To find which of 12 crystals that contain fluorine reaches a density of 5.49 g/cm³ within 0.10 g/cm³, the candidates are calculated one after another with CP2K at the optB88-vdW level. Each candidate's mean atomic mass, known from the outset, is collected in the table that follows.

| candidate | structure | mean atomic mass (u) |
|---|---|---|
| ZnF2 | rutile | 34.5 |
| NaYI2F2 | R3m | 67.3 |
| Li2ClF | P3m1 | 17.1 |
| ZrF | R-3m | 55.1 |
| CsCaF3 | cubic perovskite | 46.0 |
| TiBr2F2 | Cmmm | 49.1 |
| LiAgF2 | P4/mmm | 38.2 |
| Y2CF | R-3m | 52.2 |
| NaF | rock salt | 21.0 |
| CsHgF3 | cubic perovskite | 78.1 |
| LaYCF | R3m | 64.7 |
| Sn2AsF | Pmn2_1 | 82.8 |

Earlier results for crystals that contain fluorine point to a common trend: where the mean atomic mass is higher, the density is mostly higher as well. This relation guided the choice of candidates.

Beginning with LaYCF, one obtains a density of 5.99 g/cm³.

The value lies above the target, which points to a candidate whose mean atomic mass is lower. For ZrF, with 55.1 u, the result is 5.52 g/cm³.

This value matches the target of 5.49 g/cm³ within the tolerance, so this crystal is the one sought.